At which biaxial strain in the (001) plane does the strain normal to the plane of Au (fcc) come to −1.699 %, within 0.300 %? We find out with EAM in LAMMPS 22 Jul 2025. Our data set gives results at -2, -1, +1 and +2 % only.

At −2 % the calculation gives 3.459 %. Here a crystal that is stretched in a plane usually gets thinner across it. Our result is too high, so +1 % is the sensible next step. It yields −1.737 %. The search ends here. +1 % gives −1.737 %, which meets the target of −1.699 %.